At which strain along [11-20] under uniaxial stress does the volume per atom of MoN (P6_3/mmc) reach 9.783 Å³, within 0.006 Å³? To answer this I ran calculations with PBEsol in VASP. Please keep in mind that the runs are restricted to -0.8, 0, +0.8 and +1.6 %.

The calculation at 0 %, the first of the series, gave 9.827 Å³.

It is known that stretching a crystal usually gives it more volume. As the value was too high, the next run used −0.8 %, and the result was 9.785 Å³.

As this is within the tolerance, no further runs were needed. The search took two runs in total.